Using PBEsol in SIESTA 5.4.2, we calculated the formation energy of one candidate at a time, looking among 12 crystals that contain zirconium for a value of −0.66 eV/atom within 0.10 eV/atom.

Before any runs were made, the mean atomic mass of every candidate was available, and the table listed it.

| candidate | mean atomic mass (u) |
|---|---|
| Zr2TiO6 (P-3m1) | 36 |
| ZrNbSn2O6 (P4/mmm) | 52 |
| ZrHf3O8 (Pmm2) | 63 |
| Zr2SiSnO8 (Amm2) | 38 |
| ZrRu (CsCl type) | 96 |
| ZrHfV4Co4 (Cmmm) | 71 |
| ZrTiO4 (P-4m2) | 34 |
| Zr2NbCN2 (P3m1) | 53 |
| Zr4Al3C6 (P6_3/mmc) | 40 |
| Zr3TiO8 (C222) | 37 |
| ZrCuGe2 (P4/nmm) | 75 |
| Zr2HfGeO8 (I-42m) | 47 |

Among crystals that contain zirconium, earlier results showed that the formation energy was mostly higher where the mean atomic mass was higher. The search followed this trend.

We began with ZrHf3O8 and obtained −3.67 eV/atom.

Since the value was below the target, the search moved to a higher mean atomic mass with ZrRu, at 96 u, which gave −0.66 eV/atom.

The value was close enough to −0.66 eV/atom, and the search stopped with this crystal.